For Mg3RuC4 (Immm), the thickness of a film with (100) faces is sought at which the mean nearest-neighbour distance comes to 1.7902 Å, with a tolerance of 0.0010 Å. The runs are r2SCAN+D3(BJ) calculations performed in the unnamed plane-wave code. The set of settings at which runs are possible is limited to 3.4, 5.1, 6.8 and 8.5 Å.

A first calculation at 3.4 Å gives 1.7568 Å.

The search began at an extreme of the available settings. The value obtained there was too low, which leaves only settings on one side. Of these, 6.8 Å is taken next and gives 1.7867 Å.

The change was in the right direction but insufficient, so the next run is made further on, at 8.5 Å. It yields 1.7904 Å.

The result is within the tolerance, so the search is complete after three runs.